Which biaxial strain in the (001) plane brings the maximum atomic spin moment of Mn3AgN (P-4m2) to 2.79 μB, give or take 0.02 μB? The calculations below, done with PBEsol in GPAW 26.7.0, settle it. Runs were only possible at -2, -1, 0, +1 and +2 %, so the answer is limited to those points.

A first run at -1 % yields 2.70 μB. That is too low, and one run doesn't show which way to go, so the second run is at -2 %. It gives 2.60 μB. From a linear estimate through the last two runs, the target should be near -0.1 %. The closest available setting, 0 %, gives 2.79 μB. Close enough: the result is within tolerance, and three runs were needed in total.